For Hf2GeSnO8 (Cmmm), we search for the biaxial strain in the (010) plane that gives a volume per atom of 11.561 Å³ within 0.030 Å³. The runs use r2SCAN in VASP. Calculations are available only at -1.5, -0.75, 0, +0.75 and +1.5 %.

A first run at +1.5 % yields 11.862 Å³. The value so far is too high. Since stretching a crystal usually gives it more volume, the next run uses +0.75 %. It gives 11.710 Å³.

Drawing a straight line through the last two results points to about +0.01 %. At the nearest setting, 0 %, the result is 11.574 Å³. This value is close enough to 11.561 Å³. The search is complete after three runs.